The question for this entry: at which strain along [11-20] under uniaxial stress does the mean nearest-neighbour distance of Pb5Te4Se (R-3m) reach 3.1050 Å, within 0.0010 Å? We answer it with LDA calculations in CP2K. The setup allows runs at -4.5, -3, -1.5 and 0 % and at nothing in between.

Our first setting is 0 %. It gives 3.1268 Å.

Our last value was too high, and since stretching a crystal usually moves its atoms apart, we know where to look next. The run at -1.5 % gives 3.1170 Å.

From the last two runs, a straight line predicts the target at roughly -3.3 %. The nearest setting on offer is -3 %. It yields 3.1082 Å.

Going further in the same direction, we run at -4.5 % and obtain 3.1010 Å.

We stop here with no setting that works. The results for -4.5 % and -3 % lie on either side of 3.1050 Å, and these two settings are next to each other, so there is nothing in between to try. Neither is within the tolerance. The closest is -3 %, giving 3.1082 Å, and a straight line between the two results crosses the target at about -3.7 %.